At which pressure does the volume per atom of Li3SeS2 (P4/mmm) reach 14.510 Å³, within 0.200 Å³? We answer this with PBE calculations in Quantum ESPRESSO 7.5. We can only run the calculation at the following settings: 0, 5, 10, 15 and 20 GPa.

The first run, at 20 GPa, gives 12.393 Å³. The value so far is too low. Since pressure lowers the volume per atom, the next run uses 10 GPa, which gives 13.651 Å³. A straight line through the last two runs reaches the target at about 3.2 GPa. The nearest setting available is 5 GPa, and it gives 14.573 Å³. That is within the tolerance, and the search ends here.